# Target maximum zone-centre phonon frequency without LO shift within crystals that contain antimony

Calculations with PBEsol in VASP 6.6.1, one candidate at a time, look for a maximum zone-centre phonon frequency without LO shift of 127 cm⁻¹ within 10 cm⁻¹ among 12 crystals that contain antimony. Known mean nearest-neighbour distances of the candidates, taken from earlier calculations, are listed below.

| candidate | mean nearest-neighbour distance (Å) |
|---|---|
| GaIn2Sb2As (P3m1) | 2.651 |
| Ba2SbCl (R-3m) | 3.368 |
| GaInSb2 (R-3m) | 2.894 |
| Ni3Sb (P6_3/mmc) | 2.558 |
| Al5SbAs3P (Cm) | 2.447 |
| Ga5Sb3P2 (R3m) | 2.470 |
| AlGa2SbAs2 (I-4m2) | 2.501 |
| BSbN2 (P-4m2) | 1.784 |
| In3SbP2 (I-4m2) | 2.610 |
| Ga4Sb3As (I-42m) | 2.540 |
| Ga4InSb4P (I-4) | 2.532 |
| Al2GaSbAs2 (Imm2) | 2.487 |

For crystals that contain antimony, earlier results link a larger mean nearest-neighbour distance mostly to a lower maximum zone-centre phonon frequency without LO shift. The choice of candidates follows this.

Al2GaSbAs2 first. Its maximum zone-centre phonon frequency without LO shift comes out as 347 cm⁻¹.

Above the target, so a larger mean nearest-neighbour distance is tried next. GaInSb2, at 2.894 Å, gives 121 cm⁻¹.

Match found after two runs: this crystal meets 127 cm⁻¹ within tolerance.